**A target effective hole mass among crystals of two elements**

We seek a crystal with an effective hole mass of 0.62 mₑ, within 0.10 mₑ, among 13 crystals of two elements. Each candidate is calculated in turn with optB88-vdW, using CP2K. Previous calculations have determined the band gap of all candidates. The table gives these results.

| candidate | structure | band gap (eV) |
|---|---|---|
| TiO2 | Pbcn | 2.573 |
| TeO2 | P4_12_12 | 2.660 |
| BaS | rock salt | 2.143 |
| CaC2 | I4/mmm | 1.492 |
| AlSe | C2/m | 1.406 |
| NaS | P6_3/mmc | 1.103 |
| SiO2 | I4_1/amd | 5.894 |
| CdSe | wurtzite | 0.433 |
| BaSe | rock salt | 2.097 |
| SrH2 | Pnma | 3.316 |
| AlSb | wurtzite | 1.058 |
| AuBr | I4_1/amd | 1.683 |
| Ag3P | ReO3 type | 1.539 |

For crystals of two elements, those with a larger band gap have mostly shown a larger effective hole mass in earlier results. The choice of the next candidate follows this pattern. For the first candidate, BaSe, the effective hole mass is 0.44 mₑ. The value falls short of the target, so the search moves to a larger band gap. The next candidate, TiO2, has 2.573 eV. It yields 1.14 mₑ. A linear estimate from the last two results places the target near a band gap of 2.219 eV. The closest remaining candidate is BaS, at 2.143 eV. Its result is 0.58 mₑ. This crystal is therefore the one sought, and the search ends.